Tuning the lattice parameter a of CaS (rock salt) through the share of S replaced by Se

The aim is to find the share of S replaced by Se at which the lattice parameter a of CaS (rock salt) equals 5.88 Å to within 0.01 Å. I use r2SCAN calculations carried out with VASP 6.6.1. The settings available to me were 0, 25, 50, 75 and 100 %, and I have no results in between.

I begin at 50 %, where I find 5.83 Å. The value lies below the target. With only one point I cannot tell the direction, so I try 25 % next and obtain 5.76 Å. From a linear estimate based on the last two runs, I expect the target near 68 %. I run the closest available setting, 75 %, and obtain 5.88 Å. This matches the target of 5.88 Å within the tolerance, so I stopped the search after three runs.